## Searching sheets that contain zirconium for a target ionisation energy

This search asks which of 9 sheets that contain zirconium has an ionisation energy of 6.06 eV, within 0.04 eV. We calculate the ionisation energy with rev-vdW-DF2 in Quantum ESPRESSO 7.5, one candidate at a time.

The table below shows the mean nearest-neighbour distance of each candidate, as found in earlier calculations.

| candidate | form | mean nearest-neighbour distance (Å) |
|---|---|---|
| ZrS2 | 2 layers | 2.57 |
| ZrHf4S10 | single layer | 2.55 |
| ZrHf2Se5S | single layer | 2.63 |
| Zr2Hf3S10 | 2 layers | 2.55 |
| ZrSn2Se6 | 2 layers | 2.71 |
| ZrSnS4 | 2 layers | 2.56 |
| ZrHfS4 | single layer | 2.55 |
| ZrSnF6 | single layer | 2.08 |
| Zr2HfTiSe8 | single layer | 2.63 |

The search draws on a trend from earlier results: sheets that contain zirconium with a larger mean nearest-neighbour distance mostly have a lower ionisation energy.

1. The first candidate is ZrSnF6, with an ionisation energy of 7.13 eV.
2. Too high, so we choose ZrHf4S10, whose mean nearest-neighbour distance is larger at 2.55 Å. Its result is 6.53 eV.
3. Since the value is too high, we move to a larger mean nearest-neighbour distance and calculate ZrSn2Se6 (2.71 Å), which yields 6.03 eV.

This crystal reaches the target of 6.06 eV within the tolerance, and the search stops.